# Finding the share of O replaced by N that gives LuYSi2O7 (C2) a chosen lattice parameter a

For LuYSi2O7 (C2), we search for the share of O replaced by N that brings the lattice parameter a to 6.8512 Å, accepting any result within 0.0030 Å. All runs use PBE in Quantum ESPRESSO. Runs are available at 0, 4.76, 7.14 and 14.29 % and at no other settings.

At 7.14 %, the starting point, the calculation yields 6.8620 Å.
That is above the target. To learn which way to go we need a second point, and at 14.29 % the result is 6.8867 Å.
At 4.76 %, the available setting closest to the linear estimate of 4.0 % from the last two runs, the result is 6.8514 Å.
That is within the tolerance, and the search stops here, after three runs in total.